**Determination of the biaxial strain in the (001) plane that yields a target mean nearest-neighbour distance in LiI (rock salt)**

The target is a mean nearest-neighbour distance of 2.935 Å for LiI (rock salt), within 0.006 Å. The corresponding biaxial strain in the (001) plane is located by a sequence of PBEsol calculations in VASP. The available runs are restricted to -3, -2, -1 and 0 %, and no intermediate settings can be computed.

Starting at 0 %, the calculation returns 2.951 Å.

The current value is too high. It is known that stretching a crystal usually moves its atoms apart. The search therefore moves to -2 %, which yields 2.892 Å.

The straight line through the two most recent results meets the target at roughly -0.5 %. At -1 %, the nearest setting that can be used, the calculation gives 2.922 Å.

The target, 2.935 Å, lies between the results for -1 % and 0 %, which are neighbouring settings, but neither result is within the tolerance. The closest is -1 %, with 2.922 Å. A linear interpolation between the two results reaches the target at about -0.6 %.